I sought, among 8 crystals with the zinc-blende structure, a crystal with a longitudinal speed of sound of 7.71 km/s within 0.20 km/s. The longitudinal speed of sound was computed with PBEsol in GPAW, one candidate at a time. Earlier calculations provide the volume per atom of every candidate, and I collect them here.

| candidate | volume per atom (Å³) |
|---|---|
| AuS | 21.870 |
| ZnS | 19.238 |
| GaAs | 23.033 |
| LiCl | 20.487 |
| BeSe | 16.997 |
| AgCl | 25.520 |
| ScN | 14.176 |
| AlN | 10.559 |

For crystals with the zinc-blende structure, previous results indicate that the longitudinal speed of sound is mostly lower when the volume per atom is larger. This tells me which candidate to take next.

The search starts with AlN. Its longitudinal speed of sound is 10.55 km/s. Since the value exceeds the target, the next candidate should have a larger volume per atom. I chose ScN (14.176 Å³) and obtained 7.76 km/s. That matches the target of 7.71 km/s, and the search among the crystals is complete.